At which thickness of a film with (110) faces does the electron affinity of MgHgTe2 (I-42d) reach 3.819 eV, within 0.010 eV? Calculations with HSE06 in the unnamed plane-wave code answer this. Calculations are available only at the following settings: 6.8, 9.1, 11.4 and 13.7 Å.

At 11.4 Å, the first calculation gives 3.733 eV. Too low, then. One result alone does not show the direction, so the next run is at 13.7 Å. The result is 3.819 eV. The search therefore ends after two runs, since the result is within the tolerance.